# Screening crystals that contain chlorine for a target refractive index

Aim: among 9 crystals that contain chlorine, find one with a refractive index of 1.582, within 0.010. Candidates are calculated one by one with PBEsol in Quantum ESPRESSO 7.5. Before these calculations, the crystal structures had been relaxed with PBE. Earlier calculations already provide the minimum direct gaps of the candidates, shown here:

```
candidate	structure	minimum direct gap (eV)
CaCl2	Pnnm	5.247
Rb3BrCl2	P-3m1	4.374
KClO3	R3m	5.160
BaBrCl	P4/nmm	4.282
NaCl	rock salt	4.849
CdHClO	P6_3mc	2.312
CsRbICl	P4mm	3.975
CdHSeCl	P6_3mc	1.579
Cs3BrCl2	P-3m1	4.533
```

Since a larger minimum direct gap has mostly meant a lower refractive index for crystals that contain chlorine in earlier results, the next candidate is picked by its minimum direct gap.

1. First candidate: Rb3BrCl2, with a refractive index of 1.643.
2. To come down, the next choice is NaCl, whose minimum direct gap of 4.849 eV is larger. It gives 1.592.

With this result the search has found its crystal, after two runs.